Using SIESTA at the PBE level, we looked for a crystal among 13 crystals that contain calcium whose density of states near the Fermi level is 0.609 states/eV per atom, within 0.030 states/eV per atom, one calculation at a time. Previous calculations provide the mean nearest-neighbour distance for every candidate, listed below.

| candidate | structure | mean nearest-neighbour distance (Å) |
|---|---|---|
| CaMgH4 | P4/mmm | 2.17 |
| CaGe | Cmcm | 2.88 |
| CaCuO2 | P4/mmm | 2.09 |
| CaAlSi | P-6m2 | 2.71 |
| CaZrGa2Pb2 | Amm2 | 2.95 |
| CaSn | Cmcm | 3.12 |
| CaSi | Cmcm | 2.77 |
| SrCaRe2Bi4 | P4mm | 3.04 |
| Ca6MgAu | C2/m | 3.20 |
| CaPd5 | P6/mmm | 2.75 |
| Ca2TiNbO6 | P4/mmm | 2.14 |
| Ca2AgSn | Amm2 | 3.16 |
| CaCuSO | Cmcm | 2.20 |

Earlier results for crystals that contain calcium suggest that the density of states near the Fermi level is mostly higher where the mean nearest-neighbour distance is larger, and the search uses this as a guide.

1. The search starts with CaPd5, giving 0.943 states/eV per atom.
2. The result is above the target, so we moved to CaCuSO, whose mean nearest-neighbour distance is smaller at 2.20 Å. It gives 0.627 states/eV per atom.

This meets the target of 0.609 states/eV per atom, so it is the crystal in question.